A search over the biaxial strain in the (10-10) plane for a wanted volume per atom of Ba3SrTa2O9 (P6_3/mmc)

The question here is which biaxial strain in the (10-10) plane gives Ba3SrTa2O9 (P6_3/mmc) a volume per atom of 15.95 Å³, to within 0.02 Å³. Calculations with PBEsol, run in VASP, are used to answer it. We can perform runs at -2.4, -1.6, -0.8 and 0 %, but at no other settings.

Starting at 0 %, the result is 16.40 Å³. Because stretching a crystal usually gives it more volume, a result that is too high tells us which side to search next. The protocol takes -0.8 % and obtains 16.25 Å³. From the last two results a linear estimate of -2.40 % follows. The nearest available setting to this is -2.4 %, which gives 15.95 Å³. That is within the tolerance, and no further run is needed.